## Sc2Al3Mo4C3 (Cmcm): finding the biaxial strain in the (001) plane that gives the wanted strain normal to the plane

At what biaxial strain in the (001) plane does the strain normal to the plane of Sc2Al3Mo4C3 (Cmcm) come to −1.06 % within 0.20 %? I determined this with SevenNet-0 calculations in SevenNet 0.13.0. The available runs cover -1.6, -0.8, +0.8 and +1.6 % and nothing in between.

The first run, at −0.8 %, gives 1.03 %.

At this point the value was too high, and it is known that a crystal that is stretched in a plane usually gets thinner across it. Following that, I tried +0.8 %, which gave −1.02 %. That is close enough, so no further runs were needed.